## Finding a chosen minimum direct gap among crystals that contain aluminium

Using FLEUR with LDA, the minimum direct gap is calculated for one of 11 crystals that contain aluminium after another, until one comes within 0.200 eV of 2.889 eV. Before these calculations, all structures had been relaxed with r2SCAN.

For every candidate, the mean atomic mass is known in advance. Here it is:

| candidate | structure | mean atomic mass (u) |
|---|---|---|
| TaAlFe2 | Heusler | 80 |
| AlInAsP | R3m | 62 |
| Al3GaSb4 | P-43m | 80 |
| Al2AgAuO4 | P-6m2 | 53 |
| Al2InSb3 | I-4m2 | 89 |
| YAlO3 | R32 | 33 |
| Al2GaInSb4 | P-4m2 | 91 |
| Al2Ag2SeS3 | C2 | 56 |
| Sr2NbAlO6 | Fm-3m | 39 |
| Al2O3 | R-3c | 20 |
| AlGa2InP4 | P-42m | 51 |

As a guide, earlier results show that crystals that contain aluminium with a higher mean atomic mass mostly have a smaller minimum direct gap.

The search starts with Al3GaSb4, which gives 0.569 eV. That is too low, so the next candidate has a lower mean atomic mass: AlGa2InP4, with 51 u. It gives 1.254 eV. Too low. Moving to a lower mean atomic mass, the next choice is Sr2NbAlO6 (39 u), which yields 2.997 eV. That is close enough to 2.889 eV, which makes this the crystal the search was after.